Adjustment of the mean nearest-neighbour distance of Co3Cu3Pt2 (P4mm) by variation of shear strain between [001] and [110]

Calculations with PBEsol in VASP 6.6.1 were used to establish at which shear strain between [001] and [110] the mean nearest-neighbour distance of Co3Cu3Pt2 (P4mm) comes to 2.4959 Å, with a tolerance of 0.0020 Å. No settings other than 0, +1.8, +3.6 and +5.4 % are accessible in the calculations.

Starting at 0 % gave 2.5178 Å.

A value that was too high was obtained with the first run, which used an extreme setting. Settings on one side only are left to be tried. +1.8 % was run next and yielded 2.5076 Å.

From a straight line through the last two points, the target is expected at approximately +3.9 %, so the nearest available setting, +3.6 %, was used next, giving 2.4949 Å.

This is within the tolerance of the target, and the search was ended after three runs.